This section looks for the biaxial strain in the (001) plane that brings the in-plane stress of ZnSnP2 (I-42d) to -1.07 GPa within 0.20 GPa. Each run is a PBEsol+D3(BJ) calculation in GPAW 26.7.0. You can pick from -2, -1, +1 and +2 %, and no other settings are possible for the runs.

Starting at +2 %, we obtain 2.10 GPa. A value that is too high has to be corrected, and because more stretching needs more tensile stress, the correction means going to -1 %. That run gives -1.16 GPa.

This value is close enough to the target, and we stop after two runs. For the record, interpolation between runs gives about -0.92 % for exactly -1.07 GPa.